### Determination of the pressure required for a target lattice parameter b in ZrHfO4 (Pmmn)

The aim was to identify the pressure at which ZrHfO4 (Pmmn) has a lattice parameter b of 3.531 Å, within 0.001 Å. To this end, PET-OMAD-S+D3(BJ) calculations were carried out with UPET. Runs can be performed only at the settings 0, 1.5, 3 and 4.5 GPa, and no intermediate values are accessible.

At 0 GPa, a value of 3.552 Å was obtained. The value obtained so far was too high. Since pressure usually shortens the lattice parameters, the search moved to 1.5 GPa, which gave 3.544 Å. A linear estimate from the previous two runs suggests 3.9 GPa. Accordingly, 4.5 GPa was chosen as the nearest available setting, yielding 3.531 Å. This is within the tolerance, and the search was therefore ended.